Question: which of 9 crystals of four elements has a maximum zone-centre phonon frequency without LO shift of 288.30 cm⁻¹, within 20.00 cm⁻¹? The maximum zone-centre phonon frequency without LO shift is calculated for one candidate at a time, with MACE-MPA-0 in MACE 0.3.16. Earlier calculations give the mean nearest-neighbour distance of each candidate:

| candidate | structure | mean nearest-neighbour distance (Å) |
|---|---|---|
| Zn2HgSeS2 | P3m1 | 2.43 |
| ScAlFe4N2 | P-6m2 | 2.09 |
| TaFePb2O6 | P4/mmm | 2.14 |
| Y2GaInN4 | Pm | 2.12 |
| Sc2Hf3C4N | R3m | 2.29 |
| MnFe2Ni2Pt3 | Pmmm | 2.65 |
| Al3In3As2N4 | P3m1 | 2.13 |
| KAl4IO6 | P6/mmm | 2.02 |
| SrZr2PbO6 | Pmm2 | 2.17 |

For crystals of four elements, earlier results link a larger mean nearest-neighbour distance with a lower maximum zone-centre phonon frequency without LO shift in most cases. Candidates are picked with this in mind.

Run 1 is Al3In3As2N4. Result: 693.26 cm⁻¹.

To bring the value down, Zn2HgSeS2 is chosen (mean nearest-neighbour distance 2.43 Å, larger). Result: 296.38 cm⁻¹.

This is the crystal that was looked for, so the search stops here.